For TiOs (CsCl type), we look for the share of Os replaced by Ru that gives a bulk modulus of 209.92 GPa within 2.00 GPa. Each run is a calculation with PET-OMAD-S in UPET. Each run must use one of the following settings: 0, 33.3, 66.7 and 100 %.

A first calculation is made at 33.3 %. The result is 224.31 GPa.

This lies above the target. A second run at 100 % is needed to establish the direction, and it gives 206.11 GPa.

The target is bracketed by the runs at 33.3 % and 100 %. A run at 66.7 %, which lies between them, gives 215.35 GPa.

The results for the neighbouring settings 66.7 % and 100 % enclose the target of 209.92 GPa, but both miss the tolerance. Of the two, 100 % is closer, at 206.11 GPa. A linear fit between them suggests that the target would be met at about 86 %.

A complete list of the runs, given in the order in which they were performed, appears in the table below.

```json
[
  {"share replaced (%)": 33.3, "bulk modulus (GPa)": 224.31},
  {"share replaced (%)": 100, "bulk modulus (GPa)": 206.11},
  {"share replaced (%)": 66.7, "bulk modulus (GPa)": 215.35}
]
```